**Dependence of the formation energy of LiGaS2 (I-42d) on share of S replaced by Se**

We sought the share of S replaced by Se at which the formation energy of LiGaS2 (I-42d) reaches -1.15 eV/atom, within 0.01 eV/atom, using rev-vdW-DF2 calculations in CP2K. Calculations are available only at 0, 25, 50, 75 and 100 %.

At 75 %, the first calculation gave -0.96 eV/atom. The result exceeded the target. A second run at 50 % was needed to see which way to move, and it gave -1.02 eV/atom.

A further step in the same direction, to 25 %, gave -1.08 eV/atom. The last step went the right way but not far enough, so the next run was at 0 %, further on. It gave -1.15 eV/atom. This meets the tolerance. In total, the search required four runs.

The table that follows reports each run in the order of calculation.

\begin{tabular}{lr}
\hline
share replaced (\%) & formation energy (eV/atom) \\
\hline
75 & -0.96 \\
50 & -1.02 \\
25 & -1.08 \\
0 & -1.15 \\
\hline
\end{tabular}